**Screening films with (010) faces by ionisation energy**

Here is the search for an ionisation energy of 4.912 eV, within 0.050 eV, among 11 films with (010) faces. The ionisation energy was calculated for one candidate at a time, with r2SCAN in VASP 6.6.1.

Earlier calculations already give us the band gap for every candidate, listed here:

| candidate | crystal structure | film | band gap (eV) |
|---|---|---|---|
| V2Mn2O7(010) | C2/m | 12.8 Å | 0.686 |
| CsGeBr2Cl(010) | Cm | 12.0 Å | 3.014 |
| Cd2Ag3BiO6(010) | C2/m | 10.1 Å | 0.190 |
| Cd4PbS5(010) | C2/m | 5.8 Å | 0.217 |
| Mg2Zn2CdTe5(010) | Imm2 | 4.4 Å | 2.543 |
| HfSnO4(010) | Pnc2 | 7.3 Å | 2.891 |
| MgGeP2(010) | Pna2_1 | 16.3 Å | 1.630 |
| Al2BAs3(010) | Imm2 | 11.4 Å | 0.847 |
| CsO(010) | Immm | 12.7 Å | 1.629 |
| Ta2O5(010) | Pmmn | 13.0 Å | 1.437 |
| In5Sb2AsP2(010) | Cm | 4.4 Å | 1.759 |

I chose candidates with one trend in mind: in earlier results for films with (010) faces, those with a larger band gap tend to have a higher ionisation energy.

1. The first candidate was CsGeBr2Cl(010), with an ionisation energy of 5.994 eV.
2. With the result too high, I turned to Mg2Zn2CdTe5(010), which has a smaller band gap (2.543 eV), and obtained 5.794 eV.
3. Drawing a straight line through the two latest results gives about 0.466 eV for the band gap. V2Mn2O7(010), at 0.686 eV, is the nearest of the remaining crystals, and its result was 5.230 eV.
4. That is too high, so the next candidate had a smaller band gap: Cd4PbS5(010), at 0.217 eV. It gave 4.889 eV.

So this is the crystal in question, and the search ended after four runs.